The goal here is to find, among 9 crystals of space group C2 that contain sulfur, one with a transverse speed of sound of 1.91 km/s, within 0.05 km/s. Candidates were calculated one after another with MACE-MPA-0 in MACE 0.3.16.

For reference, here is the volume per atom of every candidate, taken from previous calculations.

| candidate | volume per atom (Å³) |
|---|---|
| Li2Ga2TeS3 | 22.8 |
| Sc2B2S5O | 17.2 |
| Al2Ag2Se3S | 24.5 |
| Li4C2SO5 | 11.3 |
| ZnAg2SiSe2S2 | 23.2 |
| Cu2GePbSe2S2 | 22.8 |
| NaAl2Ag3B2S8 | 19.3 |
| Ga2Cu2TeS3 | 21.3 |
| Li2Al2SeS3 | 21.0 |

Among crystals of space group C2 that contain sulfur, a larger volume per atom has mostly gone with a lower transverse speed of sound in earlier results, and the search uses this.

Starting with Sc2B2S5O, the calculated transverse speed of sound is 3.15 km/s. Since the value is too high, the next candidate should have a larger volume per atom. That is Al2Ag2Se3S, at 24.5 Å³, and it yields 1.90 km/s. This crystal is the one we were looking for, so the search stops here.